This search looks for the biaxial strain in the (001) plane that brings the density of Cu3AuSn4 (C2/m) to 9.18 g/cm³, within 0.01 g/cm³, using r2SCAN in the unnamed plane-wave code. Runs are possible only at -0.8, 0, +0.8 and +1.6 %.

Run one is at +1.6 % and gives 8.93 g/cm³. Stretching a crystal usually lowers its density. With the current value too low, that points to 0 %, which gives 9.10 g/cm³. By a straight line through the last two points, the target lies at about -0.75 %. The run at -0.8 %, the closest setting available, gives 9.18 g/cm³. This is within the tolerance, so the search ends.

Runs described so far, listed in the order made:

| strain (%) | density (g/cm³) |
|---|---|
| 1.6 | 8.93 |
| 0 | 9.10 |
| -0.8 | 9.18 |